The biaxial strain in the (0001) plane required for a given density of SiC (P6_3mc)

This entry determines the biaxial strain in the (0001) plane at which SiC (P6_3mc) attains a density of 3.239 g/cm³, within a tolerance of 0.009 g/cm³. The calculations use Tersoff and were run in LAMMPS. Only the settings -1, 0, +1 and +2 % are accessible to calculation.

A first calculation at -1 % yields 3.361 g/cm³. The next run uses +1 % and gives 3.242 g/cm³. This setting was chosen because the value so far was too high, and stretching a crystal usually lowers its density. It agrees with the target of 3.239 g/cm³ within the tolerance, which concludes the search.